For Mo (bcc), the share of Mo replaced by Nb is varied until the Debye temperature comes within 8.00 K of 377.10 K, with each setting calculated in UPET 0.3.1 at the PET-OMAD-S level. Calculations can be performed only at 0, 25, 50, 75 and 100 %.

The search is started at 50 %, where 321.65 K is found.

The result is too low, and one run does not show which way the setting should be changed. A second run is therefore made at 75 %, giving 262.02 K.

The last two runs are joined by a straight line, which meets the target at roughly 27 %. A run at 25 %, the nearest available setting, yields 380.90 K.

This is within the tolerance around the target of 377.10 K, and the search is ended after three runs.